# Searching among crystals of four elements for a target minimum direct gap

We want a crystal with a minimum direct gap of 3.14 eV, within 0.06 eV, from a list of 10 crystals of four elements. Method: LDA (VWN), program: FLEUR, one candidate per run. The crystal structures were relaxed beforehand with r2SCAN+D3(BJ).

For guidance, the mean atomic mass of each candidate, already known:

```
candidate     structure  mean atomic mass (u)
WMo3Se2S6          Imm2                    68
K2CdH2Br2        P4/mmm                    50
W4TeSe4S3          P3m1                   106
WMoSe2S2             Cm                    84
Zr2HfSe3S3         P3m1                    77
LiBiSCl2           Cmcm                    64
HfPtSe2S2          P3m1                    99
ZrSnSeS3           P3m1                    64
Sc2Sb2Te3Se3         Pm                    95
K2CdBr2F2        P4/mmm                    55
```

Earlier results for crystals of four elements show that those with a higher mean atomic mass mostly have a smaller minimum direct gap, which helps pick the next candidate.

Run 1 is HfPtSe2S2, and the minimum direct gap comes out as 1.11 eV. Below target. Next is K2CdBr2F2, with a lower mean atomic mass (55 u). Result: 3.17 eV. That matches 3.14 eV within the tolerance, so this is our crystal.